I look among 15 crystals of space group Cmmm for one with a formation energy of -2.3604 eV/atom, to within 0.1000 eV/atom. Each candidate is calculated in turn with PBEsol in SIESTA 5.4.2. For each candidate the mean nearest-neighbour distance is already known from earlier calculations, as follows.

```
candidate,mean nearest-neighbour distance (Å)
Al3Cu,2.7292
TiVO4,1.9205
MgIn2Sn,3.1997
CoPd3Si8,2.3747
VCoO4,1.8648
ZrSnTe4,2.8679
HfNb2Pb3O9,2.1860
NbSbO4,2.0329
MoSO,2.1140
ZrMoS4,2.4053
Ba3Zr2SnO9,2.2522
RuSO,2.0826
Mg3Sn,3.1617
Ba2SrHf3O9,2.2328
NbInO4,2.0074
```

Earlier results for crystals of space group Cmmm show that those with a larger mean nearest-neighbour distance mostly have a higher formation energy. I use this to choose the next candidate.

First candidate: Al3Cu. Its formation energy comes out as -0.0467 eV/atom. Too high, so next a crystal with a smaller mean nearest-neighbour distance: TiVO4, at 1.9205 Å. It gives -2.9606 eV/atom. The linear estimate from the last two results is a mean nearest-neighbour distance of roughly 2.0871 Å. The closest remaining candidate is RuSO, at 2.0826 Å. Result: -0.6942 eV/atom. Drawing a straight line through the last two points, I expect the target near a mean nearest-neighbour distance of 1.9634 Å. I take NbInO4 (2.0074 Å) and get -2.3686 eV/atom. It matches -2.3604 eV/atom within the tolerance, so this is the crystal I wanted.